# Target band gap for In2SbAs (P-4m2): search over share of In replaced by Al

For In2SbAs (P-4m2), the share of In replaced by Al giving a band gap of 0.9 eV within 0.1 eV is located by calculations with r2SCAN+D3(BJ) in VASP. The calculations used structures previously relaxed with PBEsol. Calculations are available only at the following settings: 0, 25, 50, 75 and 100 %.

A first calculation at 25 % gives 0.3 eV. The value is too low. One run does not indicate the direction, so a second run follows at 50 %, giving 0.6 eV. The linear estimate from the last two runs is about 75 %. The run is made at 75 %, the nearest available setting, and gives 0.9 eV. This lies within the tolerance of the target value, and the search ends here.

Table of all runs, listed in the order in which they were carried out:

```
share replaced (%)  band gap (eV)
25                            0.3
50                            0.6
75                            0.9
```